### Target Young's modulus of Ga4In2As5P (Pm) reached through the share of As replaced by Sb

Calculations with SevenNet-l3i5 in SevenNet are used to find the share of As replaced by Sb at which Ga4In2As5P (Pm) has a Young's modulus of 51.43 GPa, to within 1.00 GPa. No settings other than 20, 60, 80 and 100 % were considered in the runs.

The search is started at 20 %, which gives 69.67 GPa. Since the value at the extreme setting was already too high, the search is limited to the settings on one side. 60 % is tried next and gives 56.53 GPa. A linear estimate from the last two runs places the target at about 76 %, so the nearest available setting, 80 %, is used. It gives 51.44 GPa. The target is thus met within the tolerance after three runs.